### A search over the pressure for a wanted mean nearest-neighbour distance of LaYAl2O6 (Imm2)

The aim of this experiment is to find the pressure at which LaYAl2O6 (Imm2) has a mean nearest-neighbour distance of 1.979 Å, with a tolerance of 0.002 Å. The runs use SevenNet-0 in SevenNet 0.13.0. Within this protocol, a run can be made at each of 0, 3, 6, 9 and 12 GPa, and at no setting outside this list.

We begin at 0 GPa, which yields 1.999 Å. The present result is too high, and pressure usually brings the atoms closer together. This points to 3 GPa as the next setting. There the value comes out at 1.989 Å. A straight line through the last two runs reaches the target at about 6.0 GPa. The nearest available setting is 6 GPa, which gives 1.979 Å. The deviation from the target is now within the tolerance. The search therefore ends after three runs.